## A search of crystals of two elements for a given heat capacity at 300 K

The task is to find, among 9 crystals of two elements, one with a heat capacity at 300 K of 25.3 J/(K·mol of atoms) ± 0.1 J/(K·mol of atoms). Candidates are calculated one after another with PBEsol in VASP.

For every candidate, the mean atomic mass is known in advance:

| candidate | mean atomic mass (u) |
|---|---|
| Hg2Ge (antifluorite) | 157.94 |
| LiO (P6_3/mmc) | 11.47 |
| PtMo (Pmma) | 145.52 |
| CaGe (Cmcm) | 56.35 |
| HfAg (P4/nmm) | 143.18 |
| Ta3V (Fm-3m) | 148.45 |
| Cu2As (P4/nmm) | 67.34 |
| YCu5 (P6/mmm) | 67.77 |
| CaSe (P6_3/mmc) | 59.52 |

Among crystals of two elements, a higher mean atomic mass has mostly gone together with a higher heat capacity at 300 K in earlier results. The search uses this as a guide.

1. Hg2Ge is calculated first, and its heat capacity at 300 K is 26.0 J/(K·mol of atoms).
2. The value is too high, so the search turns to a lower mean atomic mass: HfAg, at 143.18 u, gives 24.9 J/(K·mol of atoms).
3. From the last two points, a straight line suggests a mean atomic mass of about 148.55 u. Among those left, Ta3V is closest at 148.45 u. Its result is 25.3 J/(K·mol of atoms).

This crystal is the one that was looked for, so the search ends here.